### Target ionisation energy within films with (11-20) faces

Looking for an ionisation energy of 6.139 eV within 0.040 eV among 9 films with (11-20) faces, calculating one candidate at a time with PBEsol in VASP. Before these calculations, all structures had been relaxed with PBE. Each candidate's band gap is known from previous calculations and listed below.

```
candidate        crystal structure             film  band gap (eV)
Ga2BiSb(11-20)                 R3m            8.9 Å            0.3
InCuO2(11-20)                  R3m            3.5 Å            0.8
LiGaSe2(11-20)                 R3m           12.2 Å            0.9
ScAlO3(11-20)                  R3c           10.2 Å            3.9
ZnCdO2(11-20)                  R3m            6.9 Å            0.9
CdS(11-20)                wurtzite            8.4 Å            1.8
Zn3TeSeS(11-20)               P3m1            6.1 Å            1.9
SiGe(11-20)                  P-3m1  4.0 Å, H-capped            2.6
AlInP2(11-20)                  R3m            6.1 Å            0.6
```

Among films with (11-20) faces, a larger band gap mostly goes with a higher ionisation energy in earlier results. We use that to guide the choice. Starting with AlInP2(11-20): 5.477 eV. That falls short. Trying a larger band gap with CdS(11-20) (1.8 eV) gives 6.149 eV. That settles it: this is the crystal we were looking for.